The question here is at which pressure the volume per atom of InNiAu2Sn (P3m1) reaches 19.6 Å³, within 0.1 Å³. I answered it with PBE calculations in CP2K. The set of possible settings is 0, 1.5, 3 and 4.5 GPa, and no others can be run.

The first calculation is at 3 GPa. The result is 20.0 Å³. So far the result is too high. Since pressure lowers the volume per atom, the next setting should be 4.5 GPa. The run with 4.5 GPa gives 19.7 Å³. The target of 19.6 Å³ is met within the tolerance. The search took two runs.